**Finding the biaxial strain in the (001) plane that gives In2AsP (P-4m2) the wanted density**

Goal: find the biaxial strain in the (001) plane at which In2AsP (P-4m2) has a density of 5.353 g/cm³, give or take 0.007 g/cm³. Method: LDA in CP2K. The runs are limited to the following settings: -1, 0, +1 and +2 %.

Starting at 0 % gives 5.307 g/cm³. Stretching a crystal usually lowers its density. Given that the value is too low, −1 % is the sensible next setting, and it gives 5.356 g/cm³. That meets the target of 5.353 g/cm³ within the tolerance. The search is finished. An interpolation between runs puts exactly 5.353 g/cm³ at about −0.94 %.